GeSnPCl (single layer): finding the biaxial strain in its plane that gives a chosen ionisation energy

We seek the biaxial strain in its plane at which the ionisation energy of GeSnPCl (single layer) comes to 5.978 eV, within 0.005 eV. Each run is a calculation with rev-vdW-DF2 in CP2K 2026.2. The settings open to calculation are 0, +0.75, +1.5 and +2.25 %.

Starting at 0 %, we obtain 5.926 eV.

The opening run sat at one end of the range of settings. Its value is too low. This leaves only the settings on one side. The search continues with +0.75 %, which yields 5.981 eV.

This lies within the tolerance. The search ends here.